# Picking out one of the crystals of four elements by its electronic permittivity

Target: an electronic permittivity of 5.961, within 0.200, among 13 crystals of four elements. Each candidate is calculated separately with r2SCAN in the unnamed plane-wave code.

Earlier calculations give the band gap of every candidate, listed below.

| candidate | structure | band gap (eV) |
|---|---|---|
| HfZnCu2S4 | I-42m | 1.47 |
| CsRb3Pb4Br12 | Pm | 3.23 |
| K2BrClO6 | R3m | 4.84 |
| Al2Au2SeS3 | C2 | 2.24 |
| Al2SiGeO7 | Cm | 4.55 |
| Ga4Te2SeS3 | Cm | 2.36 |
| Sr4GeSnO8 | C2/m | 3.53 |
| Na2TaNbO6 | R-3 | 2.82 |
| YScCO | P6_3mc | 1.61 |
| Zr2HfTiO8 | Amm2 | 3.16 |
| YAlInN3 | P3m1 | 2.00 |
| Ca2H3NO6 | P-62m | 3.37 |
| SiGe3N4O2 | P1 | 3.91 |

Among crystals of four elements, a larger band gap has mostly gone with a lower electronic permittivity in earlier results, so the search uses that as a guide. First candidate: Na2TaNbO6. Its electronic permittivity comes out at 5.117. The result is below the target, so the next candidate should have a smaller band gap. Ga4Te2SeS3 has 2.36 eV and comes out at 5.961. So this crystal is the one, and no further candidates need checking.